At which strain along [001] under uniaxial stress does the minimum direct gap of Cs2MgH2F2 (I4/mmm) reach 3.508 eV, within 0.009 eV? Calculations with LDA in SIESTA 5.4.2 answer the question. Calculations are available only at -3, -1.5, 0, +1.5 and +3 %.

The first run, at 0 %, gives 3.587 eV. The value is too high, and a single run does not tell which direction to take, so a second run follows at −1.5 %, giving 3.629 eV. On a straight line through the last two runs, the target falls at roughly +2.8 %. The next run is therefore at +3 %, which gives 3.502 eV. This meets the target of 3.508 eV within the tolerance, which ends the search.